Among 12 crystals of 5 elements, we look for one with a bulk modulus of 156 GPa, within 4 GPa. Each candidate is calculated in turn, using r2SCAN in the unnamed plane-wave code. The following table collects the formation energy of the candidates, as found in earlier calculations.

| candidate | formation energy (eV/atom) |
|---|---|
| ScGaSiGeO7 (P1) | −2.65 |
| Ga2CuPSeS (C222_1) | −0.60 |
| BaSrZrTiO6 (I-4) | −3.50 |
| MgScGaSnN4 (Pm) | −0.82 |
| ZnGa2CdCu2S6 (P1) | −0.76 |
| Ag2H6SeSO10 (P1) | −0.92 |
| Al2Ga2SbAs2P (P2) | −0.45 |
| Ti2V2Si4As3P (I4mm) | −0.56 |
| Al2B4Sb2As3P (Cm) | −0.01 |
| LaNbSiGeO8 (I-4m2) | −2.73 |
| AlGaIn2As2P2 (Fmm2) | −0.46 |
| MgZnSi2Sb2As2 (C2) | −0.17 |

The choice is guided by what earlier results show for crystals of 5 elements, namely that a higher formation energy mostly comes with a lower bulk modulus.

Our first choice is BaSrZrTiO6. Its bulk modulus is 169 GPa. To bring the value down, we pick LaNbSiGeO8, whose formation energy of −2.73 eV/atom is higher. This yields 190 GPa. Here the rule of thumb fails, since LaNbSiGeO8 moves the result away from the target. We bear in mind that the formation energy is not all that counts and continue. To bring the value down, we pick ScGaSiGeO7, whose formation energy of −2.65 eV/atom is higher. This yields 157 GPa. This result is within the tolerance of the target value, so the search stops, having needed three runs.